**The band gap of crystals of space group C2/m and the search for a match**

Among 13 crystals of space group C2/m, we seek one whose band gap is 4.12 eV, within 0.20 eV. Calculations with r2SCAN in VASP check the candidates one at a time. Earlier calculations supply one number per candidate: its mean nearest-neighbour distance. The table gives these numbers.

| candidate | mean nearest-neighbour distance (Å) |
|---|---|
| CaP3 | 2.363 |
| SiGe4 | 2.414 |
| Sc2Al3InN6 | 2.153 |
| CrPdO2 | 1.983 |
| Mg2Si2GeO8 | 1.709 |
| Ge | 2.440 |
| Mg2As2O7 | 1.752 |
| ZrNbSi4 | 2.530 |
| NaLi3C2O6 | 1.554 |
| Ga2In2GeO8 | 1.880 |
| Nb2Mo3 | 2.717 |
| Li2ScBiS4 | 2.641 |
| ZrHf2C2N | 2.297 |

For crystals of space group C2/m, earlier results point one way. When the mean nearest-neighbour distance is larger, the band gap is mostly smaller. That helps decide which candidate to try.

The search begins with ZrNbSi4. The calculation gives 0.00 eV. The result is below the target. We turn to a crystal with a smaller mean nearest-neighbour distance: Mg2Si2GeO8, at 1.709 Å. Its result is 4.10 eV. This is the crystal the search was looking for.